Question: for which pressure is the volume per atom of Li16Sb2N8O (R-3) equal to 9.914 Å³, within 0.040 Å³? I settle it with calculations at the PBE level in VASP. Only the following settings can be computed: 0, 3, 6 and 9 GPa.

I start at 9 GPa, which gives 8.994 Å³. The result is too low. I know that pressure lowers the volume per atom, so the next setting is 3 GPa. It gives 9.539 Å³. From the last two points, a straight line gives roughly -1.1 GPa. The closest setting I can use is 0 GPa, and it gives 9.886 Å³. That is close enough to the target of 9.914 Å³, and I stop.